Calculations with r2SCAN+D3(BJ) in the unnamed code are used to find the biaxial strain in the (001) plane that brings the mean nearest-neighbour distance of InAs (zinc blende) to 2.6201 Å, within 0.0009 Å. Calculations are available only at the following settings: -2.4, -1.6, -0.8 and 0 %.

The search begins at 0 %, with a result of 2.6323 Å.

The value so far is too high. Since stretching a crystal usually moves its atoms apart, the next run uses -1.6 %, which gives 2.6201 Å.

At -1.6 %, the result of 2.6201 Å meets the target. In all, two runs were made.